# Search among lead-doped crystals for a given substitution energy

To find which of 11 lead-doped crystals has a substitution energy of 2.18 eV within 0.20 eV, I calculated the candidates one by one using UPET 0.3.1 at the PET-OMat-S level.

Earlier calculations provide the following values of the distance to the site's neighbours for the candidates.

```
candidate	crystal structure	defect	mean distance to neighbours (Å)
Fe3Pt	Cu3Au type	Pb-doped, cell of 32 atoms	2.7145
Ti2Br3Cl3	–	Pb-doped, sheet, cell of 32 atoms	2.9213
PdIrGe	P4/nmm	Pb-doped, cell of 24 atoms	2.7146
Al5GaN6	P31m	Pb-doped, cell of 36 atoms	2.1633
PtBi	NiAs type	Pb-doped, cell of 32 atoms	2.9009
Al2GaInN4	P-42m	Pb-doped, cell of 32 atoms	2.1786
Ba2NaLiH6	Fm-3m	Pb-doped, cell of 40 atoms	2.2876
LiTaO3	R3c	Pb-doped, cell of 40 atoms	2.5249
MgCu4Sn	F-43m	Pb-doped, cell of 24 atoms	2.9971
Al3GaO6	R3	Pb-doped, cell of 40 atoms	2.2681
AlGa2In2Sb5	Imm2	Pb-doped, cell of 30 atoms	2.9826
```

The choice was guided by earlier results for lead-doped crystals, in which a larger distance to the site's neighbours mostly came with a lower substitution energy.

I began with Pb-doped Al5GaN6, which gave 6.30 eV.

The value was too high. Pb-doped PdIrGe has a larger distance to the site's neighbours (2.7146 Å) and gave 1.62 eV.

I estimated the required distance to the site's neighbours at about 2.6486 Å with a straight line through the last two points. Pb-doped Fe3Pt, at 2.7145 Å, was the closest match left and gave 2.24 eV.

Its value matches the target of 2.18 eV within the tolerance, so this is the crystal I was looking for.